Pressure of TaC (rock salt) as a function of volume per atom

The question here is at which volume per atom the pressure of TaC (rock salt) reaches 0.6 GPa, within 0.8 GPa. We answer it with calculations using PBEsol+D3(BJ) in the unnamed plane-wave code. Calculations are available only at the following settings: 10.29, 10.304, 10.505 and 10.719 Å³.

At 10.505 Å³, the first run gives 7.7 GPa. Given that the value is too high and that a smaller volume means a higher pressure, the appropriate next setting is 10.719 Å³. It yields 0.1 GPa.

This meets the target within the tolerance. In total the search took two runs. Between the runs, the value should pass exactly 0.6 GPa at about 10.7049 Å³, judging by interpolation.